Among 11 crystals that contain fluorine, one is sought with an effective electron mass of 0.26 mₑ, within 0.03 mₑ. Since each effective electron mass must be calculated with PBE in SIESTA, the candidates are taken one by one. The geometries entering these calculations come from an earlier relaxation with PBEsol.

For each candidate, the minimum direct gap has already been calculated. These values are collected in the following table.

| candidate | structure | minimum direct gap (eV) |
|---|---|---|
| Sc4N3F3 | C2 | 2.154 |
| MgZnHF3 | Cmcm | 5.604 |
| BaCdSbF | P4/nmm | 0.377 |
| BaCdPF | P4/nmm | 1.197 |
| Ca3ZnF8 | Cmmm | 5.990 |
| Na3Li2F5 | R-3m | 6.941 |
| AlTlF4 | I4/mcm | 4.227 |
| Mg3ZnF8 | Cmmm | 6.141 |
| BaCdAsF | P4/nmm | 1.099 |
| LiAlPF | P6_3mc | 1.742 |
| ZnCd3F8 | Cmmm | 3.101 |

Among crystals that contain fluorine, a larger minimum direct gap has mostly been found together with a larger effective electron mass in earlier results. The search makes use of this. The first candidate is Sc4N3F3, and its effective electron mass comes out as 1.86 mₑ. The value is above the target, which points to a smaller minimum direct gap. Accordingly, BaCdSbF (minimum direct gap 0.377 eV) is calculated and gives 0.18 mₑ. According to a straight line through the last two points, the target lies at a minimum direct gap of about 0.462 eV. The remaining candidate closest to this is BaCdAsF (1.099 eV), giving 0.24 mₑ. This crystal is therefore the one that was sought, and the search ends here.